What biaxial strain in the (001) plane gives LuZn (CsCl type) the volume per atom we are after

Calculations with r2SCAN, run in GPAW, are used to find the biaxial strain in the (001) plane that brings the volume per atom of LuZn (CsCl type) to 20.55 Å³, allowing 0.02 Å³ either way. Any answer has to come from a short list, since runs are available at -2.4, -1.6, -0.8 and 0 % and nowhere in between.

At 0 %, the starting point, the result is 20.70 Å³.

So far the value is too high. Since stretching a crystal usually gives it more volume, the next setting to try is -0.8 %, which gives 20.54 Å³. Close enough to the target of 20.55 Å³, that result ends the search.